The question here is which of 13 films with (001) faces has an ionisation energy of 3.4 eV, within 0.1 eV. The ionisation energy is calculated with r2SCAN in VASP 6.6.1, one candidate at a time. For each candidate, the mean nearest-neighbour distance from earlier calculations is as follows.

| candidate | crystal structure | film | mean nearest-neighbour distance (Å) |
|---|---|---|---|
| InI(001) | Cmcm | 4.7 Å | 3.16 |
| BaGeO3(001) | P2_12_12_1 | 6.4 Å | 1.93 |
| CaTiO3(001) | Pnma | 5.3 Å | 1.94 |
| Cu2S(001) | P4_32_12 | 10.4 Å | 2.23 |
| NaSbO2(001) | C2/c | 4.4 Å | 2.02 |
| AlN(001) | rock salt | 14.2 Å | 2.01 |
| YN(001) | rock salt | 22.1 Å | 2.40 |
| YCrO3(001) | Pnma | 7.8 Å | 2.00 |
| MgTe(001) | rock salt | 14.9 Å | 2.91 |
| TaNO(001) | P2_1/c | 5.2 Å | 1.92 |
| TaAlO4(001) | P2/c | 7.3 Å | 1.86 |
| Cs2Se(001) | Pnma | 5.3 Å | 3.46 |
| YAsO4(001) | I4_1/a | 5.6 Å | 1.80 |

For films with (001) faces, earlier results suggest that a larger mean nearest-neighbour distance usually comes with a lower ionisation energy, and the search follows this. Starting with Cu2S(001), we obtain 4.6 eV. The result lies above the target, so the search moves to a larger mean nearest-neighbour distance. YN(001), at 2.40 Å, gives 3.4 eV. This crystal is the one the search was for. It took two runs to find it.